## Control of the mean nearest-neighbour distance of LaYAl2O6 (I-42m) by the biaxial strain in the (100) plane

The mean nearest-neighbour distance of LaYAl2O6 (I-42m) should reach 2.002 Å, within 0.001 Å. The biaxial strain in the (100) plane needed for this is found from PBEsol calculations in the unnamed code. Calculations are available only at the following settings: 0, +1, +2 and +3 %.

The first run, at 0 %, gives 1.993 Å. The result is too low, and because stretching a crystal usually moves its atoms apart, the next setting is +1 %. It yields 2.002 Å. The result meets the target of 2.002 Å within the tolerance, so no further run is needed. The search took two runs.